Using PBEsol in VASP 6.6.1, we calculate the effective electron mass of 13 crystals that contain boron one by one until a value of 1.1 mₑ, within 0.1 mₑ, is found.

As a starting point, the table below gives the minimum direct gap of each candidate, taken from earlier calculations.

```
candidate  structure  minimum direct gap (eV)
NaBO2         P2_1/c                    4.253
YGa2BN4           Cm                    1.510
GaIn4BN6          Cm                    0.616
BAsO4            I-4                    4.843
GaBTeO2           Cc                    1.129
B5As2P3          R3m                    2.567
AlGaB2N4       P-42m                    3.239
B3SbAsP           Cm                    0.954
B4SbAs2P         R3m                    1.387
ScAlB2N4         R3m                    2.688
GePbB2O6         R-3                    4.300
Al2BAsN4          Pm                    2.352
YAl2BN4           Pm                    2.089
```

Earlier results for crystals that contain boron show that those with a larger minimum direct gap mostly have a larger effective electron mass. This tendency guides the choice among the candidates.

1. Starting with YAl2BN4, we obtain an effective electron mass of 0.3 mₑ.
2. The result lies below the target. Moving to a larger minimum direct gap, we calculate ScAlB2N4 (minimum direct gap 2.688 eV) and find 3.5 mₑ.
3. From the last two results, a linear estimate suggests a minimum direct gap of about 2.239 eV. We therefore calculate Al2BAsN4, whose minimum direct gap of 2.352 eV is the closest left, and obtain 1.1 mₑ.

This value agrees with the target of 1.1 mₑ within the tolerance, so this crystal is the one looked for.